Searching crystals of space group P1 for a target band gap

Target: a band gap of 2.097 eV, within 0.060 eV, among 8 crystals of space group P1. Candidates were calculated one by one with r2SCAN in VASP. All structures were relaxed with PBEsol before these calculations. The table lists the known mean atomic mass of every candidate.

```
candidate,mean atomic mass (u)
Pt3Te2Se2S2,118.06
Si3GeSnC,47.93
KCrSbAsS7,46.56
Al12BiSb2As3P6,49.45
YScAl2N4,30.48
Ga12BiSb2As3P6,70.82
Na8GeSnO6,29.45
In12BiSb2As3P6,93.37
```

The choice is guided by earlier results for crystals of space group P1: in these, a higher mean atomic mass usually comes with a smaller band gap.

The search starts with Ga12BiSb2As3P6, giving 0.146 eV. Too low. A lower mean atomic mass should help, so Na8GeSnO6 (29.45 u) comes next, giving 2.082 eV. This meets the target of 2.097 eV, so it is the crystal in question.